The question is at which biaxial strain in the (001) plane the volume per atom of LaAlO3 (cubic perovskite) reaches 11.070 Å³, within 0.030 Å³. I approached it with revPBE+D3(BJ) calculations in CP2K. It should be said that the calculations are restricted to -2, -1, 0, +1 and +2 %.

At -2 %, the calculation gives 10.525 Å³. Because stretching a crystal usually gives it more volume, and the current value is too low, the appropriate next step is 0 %. The run there gives 10.799 Å³. Drawing a straight line through the two most recent points puts the target near +2.0 %, so the next run is at +2 %, the closest setting available, and it yields 11.084 Å³. This agrees with 11.070 Å³ within the tolerance, so no further runs are needed.